### Which of the crystals of space group I4/mmm has the wanted maximum zone-centre phonon frequency without LO shift: work so far

Using LDA in VASP 6.6.1, we calculate the maximum zone-centre phonon frequency without LO shift of 14 crystals of space group I4/mmm one at a time until we find one at 709.8 cm⁻¹, within 30.0 cm⁻¹. Below are the values of volume per atom for all candidates, as obtained in earlier calculations.

```
candidate      volume per atom (Å³)
CsZn2Al2                       23.2
Al3Mo                          14.6
Fe2Ni                          10.4
Zr2Cu                          18.2
Ti2Ag                          16.0
NbAl3                          15.4
Li3ICl2                        19.0
Ta2O5                          18.6
NaZn2Al2                       18.1
Sc2AlN3                        10.1
Hf2Ag                          19.3
TiAl4Cu                        17.8
Zr2Ag                          20.0
LiLaTi4Pb2O12                  11.5
```

For crystals of space group I4/mmm, previous results suggest that the volume per atom and the maximum zone-centre phonon frequency without LO shift tend to move in opposite directions: a larger volume per atom mostly means a lower maximum zone-centre phonon frequency without LO shift. The search makes use of this. We started with NaZn2Al2, which gives 373.2 cm⁻¹. This falls short of the target. A candidate with a smaller volume per atom is needed, and Al3Mo, with a volume per atom of 14.6 Å³, gives 383.1 cm⁻¹. The result is below the target, which points to a crystal with a smaller volume per atom. Next is Sc2AlN3 (10.1 Å³), giving 725.1 cm⁻¹. This crystal meets the target within the tolerance, so no further candidates were needed after three runs.